At which thickness of a film with (11-20) faces does the surface energy of AlBSbN (R3m) reach 0.528 J/m², within 0.010 J/m²? I answer this with PBEsol calculations in VASP 6.6.1. The workflow only runs at a fixed set of settings, so I can choose among 5.1, 6.8, 8.5 and 10.2 Å and no other values.

The first run, at 6.8 Å, gives 0.578 J/m². That is too high, and one run does not tell me which way to go, so I make a second run at 8.5 Å. It gives 0.531 J/m². This result is close enough to the target of 0.528 J/m², and I end the search after two runs.